The question was which of 9 crystals with the rock-salt structure had a lattice parameter a of 4.03 Å, within 0.08 Å. We calculated the lattice parameter a one candidate at a time, with PBEsol+D3(BJ) in VASP 6.6.1.

The table below gave the mean atomic mass of each candidate, known before the search started.

```
candidate  mean atomic mass (u)
PbS                         120
AlN                          20
CoO                          37
CdO                          64
TiC                          30
KCl                          37
NbSi                         60
PbSe                        143
PbTe                        167
```

Earlier work on crystals with the rock-salt structure had shown that a higher mean atomic mass mostly meant a larger lattice parameter a, so we chose accordingly. The first candidate was TiC, and its lattice parameter a came out as 4.26 Å. To bring the value down, the next pick had a lower mean atomic mass. It was AlN, whose mean atomic mass was 20 u, and the result was 4.02 Å. So this was the crystal we had been looking for.